At which biaxial strain in the (0001) plane does the band gap of CdGeO3 (R-3c) reach 0.79 eV, within 0.03 eV? Calculations with PBEsol in VASP 6.6.1 should answer this. The available settings are -2, -1, 0, +1 and +2 %, and no others.

At -2 %, the result is 1.33 eV. Too high on the first run, at the edge of the range. Only one direction is left to search. With -1 %, the result is 1.21 eV. The linear estimate from the last two runs is about +2.5 %. The closest available setting is +2 %, and it gives 0.81 eV. This meets the target, and we stop.